The target is a mean nearest-neighbour distance of 2.4834 Å for Co3Ir2 (Immm), within 0.0006 Å. The corresponding biaxial strain in the (001) plane is located by a sequence of PBE calculations in VASP. The available runs are restricted to -2.25, -1.5, -0.75 and 0 %, and no intermediate settings can be computed.

The search begins at 0 %, where the value is 2.4707 Å. The search began at an extreme of the available settings. The value obtained there was too low, which leaves only settings on one side. Of these, −1.5 % is taken next and gives 2.4799 Å. A straight line through the last two runs reaches the target at about −2.07 %. The nearest available setting, −2.25 %, gives 2.4831 Å. Since this is within the tolerance, the search terminates here, having required three runs.